We have 11 crystals that contain phosphorus and want one with a maximum zone-centre phonon frequency without LO shift of 249.2 cm⁻¹, within 10.0 cm⁻¹. The maximum zone-centre phonon frequency without LO shift is calculated for one candidate at a time, with PET-MAD-S 1.6 using UPET. For each candidate, the bulk modulus is known from earlier calculations:

| candidate | structure | bulk modulus (GPa) |
|---|---|---|
| Ga6SbPTe4 | C2/m | 55 |
| Mg6As3P | R-3m | 55 |
| Al2GaP3 | P3m1 | 80 |
| Al7AsP6 | Cm | 78 |
| Al5GaP6 | P31m | 81 |
| Ru3Mo3P2 | Pm | 246 |
| Al2In4AsP5 | Pmm2 | 68 |
| Al5PC3 | P6_3mc | 130 |
| In6PN5 | P3m1 | 120 |
| Ga6SbPSe4 | C2/m | 58 |
| Y2PICl2 | Pmmm | 53 |

For crystals that contain phosphorus, a higher bulk modulus has mostly gone together with a higher maximum zone-centre phonon frequency without LO shift in earlier results. We use this to decide which candidate to try. For the first candidate, Al5GaP6, the maximum zone-centre phonon frequency without LO shift is 436.0 cm⁻¹. This is too high, so a crystal with a lower bulk modulus comes next: Y2PICl2, with 53 GPa. It gives 248.2 cm⁻¹. With this result the search ends: this crystal is the one that was looked for.